I looked for the thickness of a film with (100) faces at which the ionisation energy of Si2CN4 (Aea2) hits 6.396 eV (tolerance 0.005 eV), using PBE in GPAW. Geometries come from an earlier relaxation with PBEsol. Runs are only available at 5.5, 8.3, 11 and 13.8 Å.

First run at 5.5 Å, result 6.214 eV. 11 Å comes next, because the first run sat at the limit of the settings and fell short, leaving only one side. It gives 6.386 eV. Correct direction, too small a step. Next run at 13.8 Å: 6.398 eV. 6.398 eV at 13.8 Å is close enough to 6.396 eV. That took three runs.